# LiFe3Co3Ge4 (R3m): the share of Ge replaced by Si that gives a wanted lattice parameter a

Question: which share of Ge replaced by Si gives LiFe3Co3Ge4 (R3m) a lattice parameter a of 5.0114 Å, to within 0.0070 Å? Runs with VASP 6.6.1 at the PBE level settle it. The possible settings are 0, 25, 50, 75 and 100 %, and no others.

The first run, at 50 %, gives 4.9472 Å.

The value is too low. With only one point, the direction is unclear, so we try 0 %, which gives 5.0119 Å.

That is within tolerance, so no further run is needed. The search took two runs.

By interpolation, the value 5.0114 Å itself lies at about 0.4 %.